The strain normal to the plane of TaNb4P5 (P-6m2) was calculated with UPET at the PET-MAD-S 1.6 level for several values of the biaxial strain in the (0001) plane, until a value of 1.363 % was reached within 0.100 %. No runs are possible at settings other than -2, -1, +1 and +2 %.

The first calculation, performed at +2 %, yielded -1.313 %. The value obtained so far was too low. Since a crystal that is stretched in a plane usually gets thinner across it, the search moved to -1 %, which gave 0.690 %. Linear estimation from the last two runs gives approximately -2.0 %. The calculation was therefore performed at -2 %, the nearest setting available, and gave 1.409 %. At -2 %, the value of 1.409 % agrees with the target of 1.363 %, so no further runs were needed beyond these three runs.